Target: a shear modulus of 29 GPa, within 1 GPa. The candidates are 8 crystals of four elements. We run PET-OMat-S+D3(BJ) calculations in UPET, one crystal after another. The volume per atom of every candidate is already known from earlier calculations. Here they are.

| candidate | structure | volume per atom (Å³) |
|---|---|---|
| Cd3HgSeS3 | P3m1 | 26.235 |
| Al3In2AsP4 | R3m | 22.749 |
| LuAgTeSe | R3m | 24.771 |
| GaSb3Te5Se | Pm | 29.373 |
| AlGa3In4N8 | Pm | 13.405 |
| K8SnPbI12 | P2/m | 40.273 |
| Ti3SnN4Cl4 | Cmm2 | 17.226 |
| HfSn3Se5S3 | Pm | 24.353 |

The choice is guided by earlier results for crystals of four elements. They show that a larger volume per atom mostly comes with a lower shear modulus.

We start with GaSb3Te5Se. The result is 14 GPa.

The result is below the target. The next candidate should have a smaller volume per atom. We take HfSn3Se5S3, whose volume per atom is 24.353 Å³, and get 18 GPa.

Too low. We move to a smaller volume per atom and try Ti3SnN4Cl4 (17.226 Å³). The result is 29 GPa.

This crystal matches the target within the tolerance. The search is done.